The task: among 12 crystals of space group P-43m that contain oxygen, find one whose band gap is 2.15 eV, within 0.20 eV. We run PBEsol in the unnamed code for one crystal at a time.

Here is the formation energy of each candidate, as found in earlier calculations.

```
candidate  formation energy (eV/atom)
BeCu3O4                       -1.0017
Cu4SO                         -0.2118
K5Li3O4                       -1.0595
Hf3TiO8                       -3.4253
Li4SO                         -1.3191
Be4S3O                        -1.3618
Au4SO                          0.0270
ZrHf3O8                       -3.5048
Pa4S7O                        -1.7781
Be4Te3O                       -0.5840
Ag4SO                         -0.0205
Hf3SnO8                       -3.0560
```

Earlier results for crystals of space group P-43m that contain oxygen link the two properties the opposite way: a higher formation energy mostly comes with a smaller band gap. This holds for crystals of space group P-43m that contain oxygen, and we use it to guide the choice.

We start with Ag4SO. The result is 0.80 eV. Too low. The next candidate should have a lower formation energy. We choose K5Li3O4, whose formation energy is -1.0595 eV/atom, and get 2.13 eV. That is close enough to 2.15 eV. This crystal is the one we wanted.